Here the goal is a bulk modulus of 49.8 GPa, to within 4.0 GPa, and the candidates are 9 crystals that contain zinc. Using MACE-MPA-0 in MACE 0.3.16, we calculate them one at a time.

The table below collects the volume per atom of each candidate, taken from earlier calculations.

| candidate | volume per atom (Å³) |
|---|---|
| Zn2Hg3Te5 (Imm2) | 33.95 |
| ZnAl4CdO8 (F-43m) | 10.27 |
| Li2ZnSeO (P4/mmm) | 13.19 |
| GdZnTl (P6_3/mmc) | 23.48 |
| Mg5ZnHg2Se4S4 (Imm2) | 25.75 |
| Zn4CdO5 (Imm2) | 13.21 |
| Zn2BeHg2O5 (C2/m) | 13.33 |
| MgZn2HgTe4 (P-4m2) | 32.75 |
| Mg2ZnCd3O6 (C2/m) | 11.67 |

Past results for crystals that contain zinc point the way, since a larger volume per atom in these crystals has mostly come with a lower bulk modulus.

1. The first candidate is Zn4CdO5, with a bulk modulus of 117.6 GPa.
2. That is too high, so the next pick has a larger volume per atom: Mg5ZnHg2Se4S4, at 25.75 Å³. It gives 48.6 GPa.

This is the crystal we were looking for.